Using r2SCAN+D3(BJ) in GPAW, I search for the share of Br replaced by Cl at which the band gap of CsPbBr3 (cubic perovskite) equals 1.717 eV, within 0.020 eV. For the structures themselves I relied on a prior relaxation with LDA. For this question, I am limited to 0, 33.3, 66.7 and 100 %.

The first run, at 100 %, gives 2.034 eV.

Since I began at an extreme setting and the value was too high, every remaining candidate lies on one side of it. I therefore move to 33.3 % and obtain 1.669 eV.

The target lies between the results at 33.3 % and 100 %, so I try 66.7 %, which lies between them. It gives 1.709 eV.

That is close enough to the target of 1.717 eV, and I stop after three runs.

Interpolating between the runs, I would reach exactly 1.717 eV at about 67.5 %.